Finding the pressure that gives SnPb6S7 (R-3m) the right volume per atom

Calculations with PET-MAD-S 1.6 in UPET are used to track down the pressure at which the volume per atom of SnPb6S7 (R-3m) comes to 25.2 Å³, allowing a margin of 0.1 Å³. Because runs can only be performed at 0, 1.5, 3 and 4.5 GPa, the question comes down to choosing among these settings.

Starting at 1.5 GPa, the calculation returns 25.8 Å³. So far the result is too high. Physics offers a guide here: pressure lowers the volume per atom. Following that hint, the next run uses 3 GPa and yields 25.2 Å³. This is within the tolerance of the target value, so no further runs are needed.